## Reaching a set mean nearest-neighbour distance in Sn3Te2Se (P-3m1) by varying the pressure

Goal: find the pressure at which Sn3Te2Se (P-3m1) has a mean nearest-neighbour distance of 3.13 Å (±0.01 Å). All runs used PBE in ABINIT. Runs are only available at 0, 2, 4 and 8 GPa.

A first run at 2 GPa gives 3.08 Å. Pressure usually brings the atoms closer together. With the current value too low, that points to 0 GPa, and the run there gives 3.12 Å. This is within the tolerance, and the search is done.